The question now is at which strain along [100] under uniaxial stress the transverse strain of Al3Ga3AsP5 (Pmm2) reaches -0.250 %, to within 0.020 %. I answer it with PBE calculations in VASP 6.6.1. I can only run the calculation at -1, -0.5, +0.5 and +1 %, so I will restrict the search to these settings.

The first run, at -0.5 %, gives 0.112 %. The current result is too high. I use the fact that a crystal that is stretched in one direction usually shrinks across it, so +0.5 % is the natural next step. It gives -0.118 %. If the value changed linearly, the target would be reached at about +1.07 %. The closest available setting is +1 %. It gives -0.236 %. That is within the tolerance, so I stop here.